# Matching a target maximum zone-centre phonon frequency without LO shift among crystals with the wurtzite structure

The question is which of the 10 crystals with the wurtzite structure reaches a maximum zone-centre phonon frequency without LO shift of 1146.6 cm⁻¹ within 30.0 cm⁻¹. Each candidate gets its own calculation with PET-MAD-S 1.6+D3(BJ) in UPET 0.3.1.

The mean atomic mass of each candidate is listed below. These values are already known.

```
candidate  mean atomic mass (u)
AlN                       20.49
ZnTe                      96.49
AgCl                      71.66
InP                       72.90
AuCl                     116.21
HgTe                     164.09
SiC                       20.05
BN                        12.41
InN                       64.41
GaN                       41.87
```

In crystals with the wurtzite structure, mean atomic mass and maximum zone-centre phonon frequency without LO shift mostly move in opposite directions, according to earlier results. So a higher mean atomic mass points to a lower maximum zone-centre phonon frequency without LO shift. This guides the choice.

First comes GaN, with a maximum zone-centre phonon frequency without LO shift of 690.5 cm⁻¹.

This is below the target. A candidate with a lower mean atomic mass is needed, and BN (12.41 u) is chosen. It gives 1150.6 cm⁻¹.

This crystal is the one sought. No further candidates need checking.